## Adjustment of pressure to reach a chosen minimum direct gap for Sc2AlIn3N6 (Pmm2)

For Sc2AlIn3N6 (Pmm2), the pressure is sought at which the minimum direct gap comes to 1.207 eV, with a tolerance of 0.020 eV. Each run uses PBEsol as implemented in VASP 6.6.1. The available runs are restricted to the settings 0, 2, 4 and 8 GPa.

The first run, at 0 GPa, gives 1.115 eV. Because the initial run was made at the extreme setting and its value was too low, the search could continue in one direction only. At 4 GPa the value is 1.271 eV.

A straight line through the last two runs reaches the target at about 2.4 GPa. The nearest available setting is 2 GPa, which gives 1.194 eV. The result agrees with the target of 1.207 eV within the tolerance, so no further run is needed.

The following table summarises every run in the order in which it was carried out.

| pressure (GPa) | minimum direct gap (eV) |
|---|---|
| 0 | 1.115 |
| 4 | 1.271 |
| 2 | 1.194 |